Selecting from films that contain indium by surface energy

For 11 films that contain indium, the question is which one has a surface energy of 0.409 J/m², give or take 0.030 J/m². The surface energy of each candidate is calculated in turn with MACE-MPA-0 in MACE. Listed below is the mean nearest-neighbour distance of the candidates, as found in earlier calculations.

```
candidate,crystal structure,film,mean nearest-neighbour distance (Å)
In3Ni2(0001),P-3m1,15.8 Å,2.673
InAlN2(11-20),P3m1,9.9 Å,1.933
AlGaInP3(010),Imm2,5.9 Å,2.383
In2O3(0001),R-3c,12.3 Å,2.112
GaInO3(001),C2/m,11.9 Å,1.917
ScZnInO4(11-20),R3m,6.9 Å,2.009
Al3InAs4(100),I4/mmm,5.4 Å,2.613
Ga2In3As5(11-20),R3m,4.2 Å,2.517
Al2GaIn2As5(010),Cm,6.2 Å,2.494
NbInO4(001),P2/c,7.8 Å,1.964
InSb(110),zinc blende,9.4 Å,2.840
```

The choice of candidates follows a pattern seen in earlier results for films that contain indium: a larger mean nearest-neighbour distance mostly comes with a lower surface energy. The first candidate is ScZnInO4(11-20), and its surface energy comes out as 0.979 J/m². Too high. The search turns to Ga2In3As5(11-20), whose mean nearest-neighbour distance of 2.517 Å is larger, and finds 0.412 J/m². With this result, the search has found its crystal.